## Identifying a crystal with a specified volume per atom among crystals of two elements

We sought the crystal among 11 crystals of two elements whose volume per atom is 18.62 Å³, within 0.60 Å³. The volume per atom was calculated for one candidate at a time with PBE in Quantum ESPRESSO 7.5.

The mean atomic mass of each candidate is already known and is listed below.

| candidate | structure | mean atomic mass (u) |
|---|---|---|
| PbS | CsCl type | 119.63 |
| TiB2 | P6/mmm | 23.16 |
| WSi2 | I4/mmm | 80.00 |
| SnO | P4/nmm | 67.35 |
| AlN | zinc blende | 20.49 |
| TiSi | Cmmm | 37.98 |
| BN | wurtzite | 12.41 |
| LiBr | rock salt | 43.42 |
| ScB | CsCl type | 27.88 |
| SnS | zinc blende | 75.38 |
| CoO | I4/mmm | 37.47 |

Among crystals of two elements, a higher mean atomic mass mostly goes with a larger volume per atom, according to earlier results. We use this to guide the search.

For the first candidate, TiB2, the volume per atom came out as 8.55 Å³.

The value was too low. The next candidate, SnO, has a higher mean atomic mass of 67.35 u, and it gave 19.02 Å³.

It is therefore the crystal that was looked for. The search required two runs.